The question is which pressure gives RbPbI2Br (Pmmm) a lattice parameter b of 5.5341 Å, within 0.0100 Å. Runs at several settings with optB88-vdW in SIESTA 5.4.2 answer it. For reference, the available settings are 0, 1.5, 3 and 6 GPa, and no others.

The search starts at 1.5 GPa, with a result of 5.7325 Å. The value so far is too high. Since pressure usually shortens the lattice parameters, the next run moves to 6 GPa, which gives 5.5378 Å. This falls within the tolerance, so the search is complete.